## Finding a crystal with a given effective hole mass among crystals that contain aluminium

Which of 8 crystals that contain aluminium has an effective hole mass of 1.0 mₑ, to within 0.1 mₑ? Calculations with PBEsol in SIESTA, one candidate at a time, answer this. The crystal structures were relaxed beforehand with r2SCAN.

Earlier calculations provide the band gap for every candidate, shown here.

```
candidate  structure  band gap (eV)
HfAl2PbO6        R32            2.4
GaAlAs2         P3m1            1.0
Sc3AlN4           Pm            0.9
AlGa7N8           Cm            2.2
AlInAs2        P-4m2            0.8
AlGa3TlP5        R3m            0.6
La2LuAlO6       C2/m            3.7
AlGaO3          Pnma            2.7
```

Previous results for crystals that contain aluminium point to a trend: a larger band gap mostly comes with a larger effective hole mass. The search follows this trend.

For GaAlAs2, the first candidate, the calculated effective hole mass is 0.2 mₑ.

Since the value is too low, a crystal with a larger band gap comes next. That is AlGaO3, at 2.7 eV, and it yields 1.6 mₑ.

The linear estimate from the last two results is a band gap of about 2.0 eV. The closest remaining candidate is AlGa7N8, at 2.2 eV, which gives 0.5 mₑ.

The last two results, taken on a straight line, reach the target at a band gap of approximately 2.4 eV. The candidate closest to this value is HfAl2PbO6 (2.4 eV), for which the result is 1.3 mₑ.

Across four runs, nothing turned up. The results and the search rule together point to a band gap somewhere between 2.2 eV and 2.4 eV, and no remaining candidate has a value there. Of those calculated, HfAl2PbO6 came closest, with 1.3 mₑ.